The aim is to find the biaxial strain in the (001) plane at which the minimum direct gap of SnSiO4 (Cmmm) reaches 1.93 eV, within 0.02 eV. Calculations with PBEsol in VASP are used to answer this. Calculations are available only at the settings 0, +0.8, +1.6 and +2.4 %.

The first run, at 0 %, gives 2.07 eV. First run: extreme setting, value too high. Only the settings on one side remain, so +1.6 % comes next. Result: 1.82 eV. A linear estimate from the last two results places the target near +0.90 %. The closest setting that can be used is +0.8 %, and it yields 1.94 eV. The result falls within the tolerance, which ends the search after three runs.